The task is to find the biaxial strain in the (0001) plane at which Os (hcp) has a mean nearest-neighbour distance of 2.686 Å, to within 0.002 Å. The calculations use SevenNet-0 in SevenNet. The choice of settings is limited to -1.6, -0.8, 0, +0.8 and +1.6 %.

At 0 %, the first calculation yields 2.698 Å.

The result exceeds the target. A second run at +1.6 % is needed to see the trend, and it yields 2.680 Å.

The last two runs define a line that meets the target near +1.07 %. Running at +0.8 %, the nearest setting, gives 2.687 Å.

The deviation from the target of 2.686 Å is within the tolerance, so no further runs are needed.